**Tuning SnO2 (rutile) to a target band gap by way of the share of Sn replaced by Zr**

The question is at which share of Sn replaced by Zr the band gap of SnO2 (rutile) comes to 2.277 eV, within 0.050 eV. It is settled by vdW-DF-C09 calculations run in SIESTA. These calculations use structures previously relaxed with HSE06. Runs are possible only at 0, 25, 50, 75 and 100 %.

A first calculation at 75 % yields 2.396 eV. The result lies above the target, so a second run at 50 % is needed to find the direction. It gives 2.137 eV. No setting meets the target of 2.277 eV. The results of 50 % and 75 %, neighbouring settings, lie on either side of it, but neither is within the tolerance. Closest is 75 %, with 2.396 eV. A straight line between the two results reaches 2.277 eV at about 64 %.